**Setting the lattice parameter c of TiCu4S4 (I-42m) by pressure**

We need the pressure that brings the lattice parameter c of TiCu4S4 (I-42m) to 10.089 Å, within 0.020 Å. Runs are made with LDA in VASP 6.6.1. We can run at 0, 5, 10 and 20 GPa and at no other setting.

At 0 GPa, the first calculation gives 10.385 Å. Current result: too high. From physics, pressure usually shortens the lattice parameters. So the search moves to 10 GPa. Result: 10.089 Å. This falls within the tolerance, and the search is done.